Among 11 crystals that contain lead, which one has a transverse speed of sound of 1.789 km/s (within 0.070 km/s)? We compute candidates singly with MACE-MPA-0 in MACE. From earlier calculations we already know the mean nearest-neighbour distance of every candidate. The table collects these values.

\begin{tabular}{lrr}
\hline
candidate & structure & mean nearest-neighbour distance (Å) \\
\hline
Ge2Sn2Pb3C3 & P3m1 & 2.365 \\
SnPb6Se7 & I4/mmm & 3.082 \\
BaSrZrPbO6 & P4\_2/mmc & 2.292 \\
Pb4SeS3 & Pm-3m & 3.039 \\
LiInPb2O6 & P-31m & 2.144 \\
LaIrPb2O6 & R-3 & 2.147 \\
SiGe2Pb & Pmm2 & 2.518 \\
CdPb2Se3 & P-3m1 & 2.997 \\
Ge3PbO8 & C2/m & 1.939 \\
La2SnPbO6 & R-3 & 2.212 \\
ZrNbPb2O6 & Fm-3m & 2.225 \\
\hline
\end{tabular}

Earlier results for crystals that contain lead show that those with a larger mean nearest-neighbour distance mostly have a lower transverse speed of sound. We use this to guide the choice.

1. First we compute La2SnPbO6 and find a transverse speed of sound of 2.332 km/s.
2. That is too high, so we take a crystal with a larger mean nearest-neighbour distance: SiGe2Pb, with 2.518 Å. It gives 1.809 km/s.

With this the target 1.789 km/s is reached, and this crystal is our answer. The search uses two runs.